The aim is to find the number of layers at which WS2 (R3m) has a minimum direct gap of 1.76 eV, to within 0.01 eV. Calculations were performed with rev-vdW-DF2 using CP2K 2026.2. Calculations are available only at the following settings: 1, 2, 3 and 5 layers.

Starting at 1 layer, the value obtained is 1.90 eV. A value that is too high at the outermost setting leaves only one direction open. This was the outcome of the first run, and the search continued with 2 layers, which gave 1.83 eV. The last step moved in the right direction but not far enough. The next run, at 3 layers, gives 1.77 eV. This is within the tolerance, and the search ends here.